### Determination of the biaxial strain in the (100) plane at which NiCu3 (Cmmm) attains a target in-plane stress

For NiCu3 (Cmmm), the biaxial strain in the (100) plane giving an in-plane stress of -7.06 GPa, with a tolerance of 0.70 GPa, was searched for. The calculations were carried out at the PBEsol level using GPAW. Only the settings -2.4, -1.2, +1.2 and +2.4 % can be used for the runs.

At +2.4 %, a value of 6.93 GPa was obtained in the first run. A value that is too high has been obtained up to this point. Since more stretching needs more tensile stress, the setting +1.2 % is selected next, and the result is 3.52 GPa. The last two results, joined by a straight line, place the target at about -2.5 %. At -2.4 %, the nearest setting available, -7.51 GPa was obtained. This lies within the tolerance, and the search is ended.